The band gap across crystals of space group I-42m: a search for one value

Which of 12 crystals of space group I-42m has a band gap of 1.4 eV, within 0.2 eV? We calculate the band gap with r2SCAN in VASP 6.6.1, one candidate at a time. Earlier calculations give the volume per atom of each candidate:

<table>
<tr><th>candidate</th><th>volume per atom (Å³)</th></tr>
<tr><td>NaLaZr2O6</td><td>13.56</td></tr>
<tr><td>NaLaHf2O6</td><td>13.17</td></tr>
<tr><td>NaLaTi2O6</td><td>11.53</td></tr>
<tr><td>Cu3SbS4</td><td>19.36</td></tr>
<tr><td>CdCu2SnSe4</td><td>24.58</td></tr>
<tr><td>CoCu2SnSe4</td><td>22.63</td></tr>
<tr><td>Al3GaSb4</td><td>29.40</td></tr>
<tr><td>Zn2InAgSe4</td><td>25.25</td></tr>
<tr><td>In4GeBi2Te</td><td>35.62</td></tr>
<tr><td>MgGa2Se4</td><td>25.28</td></tr>
<tr><td>Rb2KTaO8</td><td>16.09</td></tr>
<tr><td>ZnIn2Se4</td><td>27.56</td></tr>
</table>

Among crystals of space group I-42m, a larger volume per atom mostly goes with a smaller band gap, according to earlier results. This guides our next pick.

First we calculate MgGa2Se4, which gives a band gap of 1.7 eV. Too high. A larger volume per atom should help, so we try ZnIn2Se4 (27.56 Å³) and get 1.3 eV. This crystal meets the requirement, and we end the search.